Which pressure gives AlCu3 (Fm-3m) a change in volume per atom of -9.75 %, within 0.30 %? We answer this with PBEsol calculations in the unnamed code. Here the calculation accepts only a few settings, namely 5, 10, 15 and 20 GPa.

Our first setting is 15 GPa. It gives -7.84 %. The value lies above the target. A single run gives no direction, so we add a second run at 10 GPa, which gives -5.59 %. The last two runs, joined by a straight line, put the target at about 19.2 GPa. We take 20 GPa as the nearest setting and find -9.83 %. This is within the tolerance, so the search stops here.